This page records a search for the strain along [0001] under uniaxial stress at which the volume per atom of InAu2SnSb2 (R3m) comes to 24.942 Å³, with a tolerance of 0.004 Å³. All runs use PET-OMAD-S in UPET. The runs are restricted to -1.5, -0.75, +0.75 and +1.5 %. No other settings can be used.

The first run, at +0.75 %, gives 25.015 Å³.

As stretching a crystal usually gives it more volume, and the result so far is too high, -0.75 % is tried next. It yields 24.981 Å³.

The result moved towards the target without reaching it, so -1.5 %, further along, is next. It yields 24.941 Å³.

This meets the target of 24.942 Å³ within the tolerance, so no further runs are needed.

For reference, all runs are set out here in chronological order.

| strain (%) | volume per atom (Å³) |
|---|---|
| 0.75 | 25.015 |
| -0.75 | 24.981 |
| -1.5 | 24.941 |